### In search of the right biaxial strain in the (001) plane: the density of SiSnC2 (P-4m2)

Calculations with PBE, performed in VASP, are used to locate the biaxial strain in the (001) plane at which SiSnC2 (P-4m2) has a density of 5.25 g/cm³, within 0.01 g/cm³. Within this study, a crystal can be computed at 0, +0.8, +1.6 and +2.4 % only.

The first run, at +1.6 %, gives 5.28 g/cm³. It is well established that stretching a crystal usually lowers its density. As the current result was too high, the setting +2.4 % was the sensible next choice, and it returned 5.23 g/cm³. The search ended without a match. The target of 5.25 g/cm³ falls between the results for the adjacent settings +1.6 % and +2.4 %, but both miss it by more than the tolerance allows. The nearest result came from +2.4 %, with 5.23 g/cm³. Interpolating linearly between the two suggests the target would be reached at about +2.08 %.